### Screening crystals that contain cadmium by their effective electron mass

This search asks which of 8 crystals that contain cadmium reaches an effective electron mass of 0.10 mₑ, within 0.01 mₑ. We use r2SCAN+D3(BJ)-ATM in the unnamed code and calculate one candidate at a time. The structures themselves come from an earlier relaxation with r2SCAN, not from the method used for the properties.

Earlier calculations already give the band gap of each candidate, as listed in the following table.

| candidate | structure | band gap (eV) |
|---|---|---|
| GaCd2AgS4 | I-42m | 1.451 |
| GaCd2AgSe2S2 | Fmm2 | 1.183 |
| Zn5Cd2Te7 | R3m | 1.353 |
| Zn5Cd2Se7 | R3m | 1.321 |
| BaCdSO | Cmcm | 2.207 |
| Zn4Cd2Te3S3 | Cm | 1.007 |
| GaCd2AgSe4 | I-42m | 0.886 |
| Zn5Cd2S7 | R3m | 1.964 |

To choose among the candidates, we relied on a trend seen in earlier results for crystals that contain cadmium: a larger band gap mostly goes with a larger effective electron mass. We start with GaCd2AgSe2S2. Its effective electron mass is 0.13 mₑ. That is too high. The next candidate should have a smaller band gap, so we choose GaCd2AgSe4, with 0.886 eV, and obtain 0.10 mₑ. This crystal fulfils the target of 0.10 mₑ. It is the one we were looking for, found after two runs.